Electron affinity of HfMoO5 (Cm) as a function of thickness of a film with (010) faces

The aim is to find the thickness of a film with (010) faces for which HfMoO5 (Cm) has an electron affinity of 4.2 eV, with a tolerance of 0.1 eV. Each run is a calculation with r2SCAN in VASP 6.6.1. Keep in mind that runs exist for 3.8, 5.7, 7.7 and 9.6 Å only.

We start at 9.6 Å, which gives 5.5 eV. With the first run at the edge of the range and its value too high, there is just one direction left. We continue with 7.7 Å and obtain 4.9 eV. Right direction, not far enough. The next run is at 3.8 Å, which gives 4.2 eV. Since this is within the tolerance, the search is complete.